At which strain along [100] under uniaxial stress does the uniaxial stress of Ta2Nb2AsP3 (Pmm2) reach -6.30 GPa, within 0.60 GPa? Calculations with r2SCAN in VASP answer this. Runs are possible only at -2.4, -1.2, +1.2 and +2.4 %.

At +1.2 %, the first run yields 3.06 GPa. The value so far is too high. We know that more stretching needs more tensile stress. This points to -1.2 % as the next setting. It gives -3.23 GPa. By a linear estimate, the target lies at about -2.4 %. The next run is at -2.4 %, the nearest available setting. It yields -6.59 GPa. The result lies within the tolerance. No further runs are needed.